We calculate the change in volume per atom of 11 point defects in crystals that contain nitrogen one by one with PET-MAD-S 1.6 in UPET until one lands within 0.20 % of 0.91 %. The table below lists the distance to the site's neighbours of each candidate from earlier calculations.

```
candidate  crystal structure                      defect  mean distance to neighbours (Å)
InBAsN                  P3m1                     11.1% S                            1.918
Mg2PN3                Cmc2_1                    8.33% As                            1.780
Sc4AlN5                 I4/m  Ti-doped, cell of 30 atoms                            2.139
Zr2HfTiN4               P2/m  Cl-doped, cell of 32 atoms                            2.480
Ti3Nb2CN4                 Cm  Bi-doped, cell of 30 atoms                            2.345
TaMoCN                  P3m1                     12.5% O                            2.292
TiNbCN                   R3m                      25% Cl                            2.422
WMo3N4                 P-6m2   C-doped, cell of 32 atoms                            2.157
ZrTiRuN3                P3m1                     8.33% S                            2.397
VN                   WC type                     12.5% C                            2.066
Sc5AlN6                 P2/m  Cd-doped, cell of 24 atoms                            2.358
```

Among point defects in crystals that contain nitrogen, those with a larger distance to the site's neighbours mostly have a larger change in volume per atom, according to earlier results. We use this to choose the next candidate.

1. We start with InBAsN with 11.1% S, which gives 2.76 %.
2. The result exceeds the target. We move to a smaller distance to the site's neighbours and take Mg2PN3 with 8.33% As (1.780 Å), which yields 0.89 %.

The result lies within the tolerance, so this is the crystal we look for, found after two runs.